## The search for a given band gap among crystals of space group P2

The question considered here is which of 9 crystals of space group P2 reaches a band gap of 2.6 eV to within 0.2 eV. Calculations in FLEUR with LDA address it, candidate by candidate. The calculations were performed on crystal structures that had first been relaxed with PBEsol. The mean atomic mass of each candidate is already known and is listed in the following table.

| candidate | mean atomic mass (u) |
|---|---|
| InCuW2O8 | 56.2 |
| AuPdSn6Bi2 | 143.4 |
| LaLuTa2O8 | 67.0 |
| AgAuSn6Bi2 | 143.5 |
| LuScTa2O8 | 59.2 |
| WMoSi4 | 65.4 |
| Ti4TaSiGe6 | 69.7 |
| ZrHfTi2O8 | 41.1 |
| HfSiGePbO8 | 51.2 |

As earlier results for crystals of space group P2 show, those with a higher mean atomic mass mostly have a smaller band gap, and this relationship informs the order in which candidates are examined. As the first candidate, Ti4TaSiGe6 is calculated, yielding a band gap of 0.0 eV. This value is too low, so a crystal with a lower mean atomic mass is considered next: HfSiGePbO8, whose mean atomic mass is 51.2 u. It gives 1.5 eV. The result is below the target, which points to a crystal with a lower mean atomic mass. For ZrHfTi2O8, with a mean atomic mass of 41.1 u, the value obtained is 2.7 eV. As this value is within the tolerance of the target, the search is concluded, and this crystal is the one sought.